Using SIESTA 5.4.2 with LDA, we search for the share of P replaced by As at which the mean nearest-neighbour distance of Ga3P2N (Cmc2_1) equals 2.117 Å within 0.002 Å. The set of available settings is limited to 0, 25, 50, 75 and 100 %.

Starting at 100 %, we obtain 2.120 Å.

At the extreme setting the value is too high. With no setting further out to try, the search has to continue on the opposite side, and 75 % is the next candidate. Its result is 2.111 Å. Although 2.117 Å falls between the results for 75 % and 100 %, neither is close enough, and there is no setting between them to try. We therefore report 100 %, at 2.120 Å, as the closest. Interpolating linearly between the two suggests the target would be reached at about 92 %.